**The ionisation energy of films that contain zinc and a search for a target value**

There are 12 films that contain zinc to choose from, and the one wanted has an ionisation energy of 4.887 eV, to within 0.070 eV. Its ionisation energy is found by calculations with PBEsol+D3(BJ) in SIESTA, done for one candidate after another. A separate method, PBEsol, was used to relax the crystal structures before these calculations were made. For each candidate, the band gap has been calculated before, and the values are given in the table below.

```
candidate,crystal structure,film,band gap (eV)
InGaZnO4(11-20),R3m,8.3 Å,1.490
Zn3Hg3Se4S2(100),–,"11 Å, S at the surface",1.173
Zn4HgS5(11-20),R3m,5.8 Å,2.301
Zn3Hg3Te2Se4(100),–,"11 Å, Te at the surface",0.668
K4ZnAs2(11-20),R-3m,11.4 Å,0.613
ZnCdTe2(11-20),R3m,4.4 Å,2.492
ZnSnO3(0001),R-3,9.4 Å,2.228
Mg3ZnO4(010),C2/m,7.5 Å,1.424
ZnHgSe2(100),–,"11 Å, Se at the surface",1.088
MgZnCd3Te5(11-20),R3m,9.0 Å,1.870
ZnSiCS(11-20),R3m,6.6 Å,1.085
ZnCd3Se4(010),Cm,10.5 Å,1.672
```

The choice of candidates was guided by a trend seen in earlier results for films that contain zinc: those with a larger band gap mostly have a higher ionisation energy. For the first candidate, Zn3Hg3Te2Se4(100), the calculated ionisation energy is 4.794 eV. This is too low, so the next candidate has a larger band gap: ZnHgSe2(100), with 1.088 eV. It gives 5.409 eV. Since the result is above the target, a crystal with a smaller band gap is chosen next. This is ZnSiCS(11-20), whose band gap is 1.085 eV, and it gives 4.883 eV. This matches the target of 4.887 eV within the tolerance, so the search among the crystals ends here.